Among 12 crystals that contain titanium, one is sought whose formation energy equals −2.3963 eV/atom within 0.0900 eV/atom. Each candidate is calculated in turn with PBEsol in GPAW 26.7.0. For all candidates, the mean atomic mass is available in advance, as shown below.

```
candidate,structure,mean atomic mass (u)
TiAl4CoNi2,Pmmm,42
K2TiWO6,P4/mmm,41
TiInO3,R3c,42
ZrTiSi2O8,P-4m2,27
HfTiAg3,P4mm,110
TiTa,CsCl type,114
Ti2Ta2Al5Ni,P4mm,65
Zr2HfTiS8,C222,55
TiTa2C3,I4/mmm,74
Ti3Nb3SnSb,R3,83
Ti8Si5Ge3,Pm,46
TiCdSeO2,P4/mmm,54
```

The choice is guided by earlier results for crystals that contain titanium, in which a higher mean atomic mass was mostly accompanied by a higher formation energy.

For the first candidate, Ti3Nb3SnSb, the calculated formation energy is −0.3448 eV/atom.

The result lies above the target, so the search turns to K2TiWO6, whose mean atomic mass of 41 u is lower. Its calculated value is −2.4262 eV/atom.

This is close enough to the target of −2.3963 eV/atom, and the search among the crystals ends here.